For AlAgS2 (I-42d), a mean nearest-neighbour distance of 2.3104 Å is targeted, with a tolerance of 0.0007 Å. The biaxial strain in the (100) plane is varied, and each setting is calculated with PBEsol+D3 in SIESTA. The available runs cover the settings -2, -1, 0, +1 and +2 %. No other setting can be run.

At 0 %, the result is 2.3190 Å. The value obtained so far was too high. It is known that stretching a crystal usually moves its atoms apart. The next run therefore used −1 %, on the side this points to. It gave 2.3148 Å. Following a straight line through the two latest results, the target should lie near −2.0 %. The run is made at −2 % and yields 2.3108 Å. The result meets the target of 2.3104 Å within the tolerance. No further run is needed, and the search ends after three runs.